The task is to find, among 8 crystals that contain cadmium, one with a formation energy of -0.78 eV/atom ± 0.04 eV/atom. The candidates are calculated one after another with PBE+U in VASP.

The mean atomic mass of each candidate is already known and listed below.

```
candidate	structure	mean atomic mass (u)
Cd2FePO6	Cmc2_1	40.76
Gd5Cd2Sb6	Pbam	133.97
CdNi2F8	I422	34.71
Li2VCdF7	Imma	28.20
Ti2CdCoO6	Pmc2_1	36.31
MnCrCd2F10	P2_1/c	37.27
K4CdFe3F12	R-3m	33.22
Eu2CdB2O6	C2/m	48.54
```

For crystals that contain cadmium, earlier results indicate that a higher mean atomic mass mostly goes with a higher formation energy. The search uses this relation. For Ti2CdCoO6, chosen first, the result is -2.58 eV/atom. This is too low, so a crystal with a higher mean atomic mass is taken next: Gd5Cd2Sb6, with 133.97 u. It gives -0.80 eV/atom. The search ends here after two runs: this crystal meets the target.